The 16 films with (001) faces that contain oxygen are searched for a band gap of 4.318 eV, within 0.200 eV, by calculating one candidate at a time with r2SCAN in VASP 6.6.1.

Earlier calculations provide the mean nearest-neighbour distance of every candidate, listed below.

| candidate | crystal structure | film | mean nearest-neighbour distance (Å) |
|---|---|---|---|
| YCrO3(001) | Pnma | 7.8 Å | 2.0027 |
| Ba2IrO4(001) | I4/mmm | 6.6 Å | 2.2471 |
| MgTi2O5(001) | Cmcm | 15.0 Å | 1.8605 |
| ZnSi2SnO6(001) | C2/c | 5.1 Å | 1.6861 |
| MgSiO3(001) | C2/c | 7.4 Å | 1.6877 |
| Sc2TaNbO8(001) | Immm | 3.4 Å | 2.0106 |
| BeO(001) | P4_2/mnm | 5.4 Å | 1.5511 |
| TiRuO4(001) | P2_1/c | 9.7 Å | 1.8664 |
| TaFeO4(001) | P2_1/c | 10.2 Å | 1.9160 |
| LiTiO2(001) | I4_1/amd | 4.2 Å | 2.0109 |
| Ag4WO4(001) | I4/mmm | 4.8 Å | 2.1059 |
| AgO(001) | P2_1/c | 8.1 Å | 2.0569 |
| ZrO2(001) | P2_1/c | 7.8 Å | 2.0025 |
| ScGaO3(001) | Pnma | 7.5 Å | 1.9654 |
| CsO2(001) | I4/mmm | 7.1 Å | 1.8534 |
| Sr2VO4(001) | I4/mmm | 12.6 Å | 2.1153 |

Earlier results for films with (001) faces that contain oxygen show that a larger mean nearest-neighbour distance mostly goes with a smaller band gap. This guides the choice among the candidates. First candidate: YCrO3(001), giving 1.271 eV. Since the value is too low, the search moves to a smaller mean nearest-neighbour distance: MgSiO3(001) (1.6877 Å), giving 3.817 eV. A straight line through the last two results puts the target at a mean nearest-neighbour distance of about 1.6257 Å. Of those left, ZnSi2SnO6(001) comes nearest (1.6861 Å) and gives 4.485 eV. The value falls inside the tolerance, so the search stops with this crystal.